The question was at which pressure the mean nearest-neighbour distance of SnTeS (P3m1) came to 2.756 Å, within 0.002 Å. This was answered by PBE+D3(BJ) calculations in Quantum ESPRESSO. Settings available for the runs: 0, 2, 4 and 6 GPa. Nothing in between could be run.

The series began at 6 GPa, with a result of 2.728 Å. The value so far was too low. Since pressure usually brings the atoms closer together, the next run used 4 GPa, on the side this pointed to, and gave 2.742 Å.

From a straight line through the last two points, the target lay at about 2.0 GPa. At 2 GPa, the nearest available setting, the result was 2.756 Å. That met the target within the tolerance. The search was closed after three runs.